**A search among crystals of three elements for a chosen transverse speed of sound**

Among 10 crystals of three elements, which one has a transverse speed of sound of 3.581 km/s to within 0.090 km/s? We calculate the transverse speed of sound with PET-OMat-S in UPET 0.3.1, taking one candidate at a time.

The table below lists the volume per atom of each candidate, as known from earlier calculations.

```
candidate         structure  volume per atom (Å³)
Sr3SeS2               P-3m1                28.988
CoIr2Ru3               C2/m                13.546
ZrCr2N3               P-3m1                 9.938
Al8SbAs7                 Pm                24.314
La2ZnPd              P4/mmm                25.899
ZrNbIr2                Amm2                17.523
PbZrO3     cubic perovskite                14.677
SrCuO2               P4/mmm                13.562
FeCoB                  Ima2                 8.874
Sn2Bi2Se5                Cm                30.530
```

Earlier results for crystals of three elements show that those with a larger volume per atom mostly have a lower transverse speed of sound. We use this to guide the choice among the candidates. We begin with Sn2Bi2Se5, whose transverse speed of sound comes out at 1.587 km/s. Too low. Following the rule of thumb, we move to a smaller volume per atom and calculate PbZrO3 (14.677 Å³), which gives 3.150 km/s. Drawing a straight line through the last two results, we expect the target near a volume per atom of 10.306 Å³. The closest remaining candidate is ZrCr2N3 (9.938 Å³), which yields 4.413 km/s. The linear estimate from the last two results is a volume per atom of about 13.060 Å³. Among the remaining crystals, CoIr2Ru3, with 13.546 Å³, is nearest, and its value is 3.478 km/s. The search ends here without a match. Taken together, the results so far and the rule that guided the search place the wanted crystal at a volume per atom between 9.938 Å³ and 13.546 Å³. However, none of the candidates still untried falls in that interval. The nearest result came from CoIr2Ru3, with 3.478 km/s.